We look for the pressure that gives Y3Pd4 (R-3) a lattice parameter c of 5.70 Å, to within 0.01 Å, using PBE in VASP. The setup allows runs at 0, 1, 2 and 4 GPa and at no other settings.

The run at 2 GPa gives 5.73 Å. The current value is too high. Because pressure usually shortens the lattice parameters, the search continues with 4 GPa and gets 5.70 Å. The result falls within the tolerance, and the search ends.